# Finding a wanted density of states near the Fermi level among films that contain titanium

Using PBEsol in VASP 6.6.1, I calculate the density of states near the Fermi level of one candidate at a time until one of 13 films that contain titanium reaches 0.6 states/eV per atom, within 0.1 states/eV per atom.

The following table lists the mean nearest-neighbour distance for every candidate, as known from earlier calculations.

| candidate | crystal structure | film | mean nearest-neighbour distance (Å) |
|---|---|---|---|
| TiMo(010) | Cmmm | 9.2 Å | 2.642 |
| TiAl2CoNi2(010) | Amm2 | 6.2 Å | 2.431 |
| TiNiSi4(101) | P4/mmm | 6.3 Å | 2.352 |
| Ti2ZnAg(110) | P4/mmm | 6.0 Å | 2.708 |
| Y2TiN3(001) | – | 15 Å, Ti at the surface | 2.169 |
| ZrTiCN(110) | P4/mmm | 9.0 Å | 2.137 |
| TiCoSi(100) | Pnma | 9.1 Å | 2.316 |
| TiAg3(111) | Cu3Au type | 7.1 Å | 2.846 |
| TiCu2(001) | Cmcm | 6.5 Å | 2.548 |
| Ti3Sn2Sb2(001) | C2/m | 16.1 Å | 2.721 |
| ZrTi4N5(001) | Immm | 22.8 Å | 2.080 |
| HfTiAg(100) | I4mm | 6.1 Å | 2.779 |
| Ti2Ni(111) | antifluorite | 16.7 Å | 2.483 |

Earlier results for films that contain titanium show that those with a larger mean nearest-neighbour distance mostly have a higher density of states near the Fermi level. I use this to guide my choice.

My first calculation is for TiAg3(111), and it gives 1.3 states/eV per atom.

Too high, so the next candidate should have a smaller mean nearest-neighbour distance. I pick TiAl2CoNi2(010), with 2.431 Å, which gives 0.7 states/eV per atom.

With this crystal I have found the one with 0.6 states/eV per atom, after two runs in all.